Tuning the density of ZnSe (zinc blende) by strain along [110] under uniaxial stress

The goal is a density of 5.045 g/cm³ for ZnSe (zinc blende), within 0.005 g/cm³. We vary the strain along [110] under uniaxial stress and calculate with MACE-MPA-0 in MACE 0.3.16. Calculations are available only at -2.4, -1.2, 0, +1.2 and +2.4 %.

Run one uses -1.2 % and gives 5.074 g/cm³. Because stretching a crystal usually lowers its density, a result that is too high points to +1.2 %. That setting gives 5.023 g/cm³. A straight line through the last two runs reaches the target at about +0.2 %. The nearest available setting is 0 %. It gives 5.048 g/cm³. This value is close enough to 5.045 g/cm³. The search is complete after three runs.